Which of 11 crystals of three elements has a longitudinal speed of sound of 7.833 km/s, within 0.200 km/s? The longitudinal speed of sound is calculated for one candidate at a time with PBE in the unnamed plane-wave code. The following values of mean nearest-neighbour distance come from earlier calculations on the candidates.

```
candidate              mean nearest-neighbour distance (Å)
HfPbO3 (P4/mbm)                                      2.216
TiSi3O8 (P2/m)                                       1.811
Zr3NbO8 (I4/mmm)                                     2.191
Sc3Ga2N5 (Immm)                                      2.171
TiAlNi2 (Heusler)                                    2.554
MgSiN2 (P3m1)                                        1.793
Mg3TeS2 (P3m1)                                       2.518
LiZnAs (half-Heusler)                                2.583
Ti2N2O (Cmc2_1)                                      1.857
Ti6AlN7 (C2/m)                                       2.069
ScGaN2 (R-3m)                                        2.186
```

For crystals of three elements, earlier results suggest that the longitudinal speed of sound is mostly lower where the mean nearest-neighbour distance is larger. The choice of candidates follows this trend.

The calculation for TiSi3O8, the first candidate, gives 10.715 km/s.

Since the value is too high, the search turns to a larger mean nearest-neighbour distance, choosing HfPbO3 (2.216 Å). It gives 5.164 km/s.

By a linear estimate from the last two results, the target lies near a mean nearest-neighbour distance of 2.021 Å. The closest remaining candidate is Ti6AlN7 (2.069 Å), which gives 9.990 km/s.

Joining the last two results with a straight line points to a mean nearest-neighbour distance of roughly 2.135 Å. Of those left, Sc3Ga2N5, at 2.171 Å, is nearest. It gives 7.907 km/s.

With this result the target is met, and the search among the crystals is complete.